Exercise: at which biaxial strain in the (001) plane does the band gap of In4SeS3 (P1) reach 1.34 eV, within 0.02 eV? We answer this with calculations using r2SCAN+D3(BJ) in VASP 6.6.1. Calculations are available only at -1.5, -0.75, 0, +0.75 and +1.5 %.

The first setting is 0 %. The value there is 1.53 eV.

The value exceeds the target. A second point is needed to see the trend. At -0.75 % we get 1.45 eV.

Draw a straight line through the last two results. It meets the target near -1.78 %. We run at -1.5 %, the closest setting. The result is 1.35 eV.

That is within the tolerance, and no further run is needed.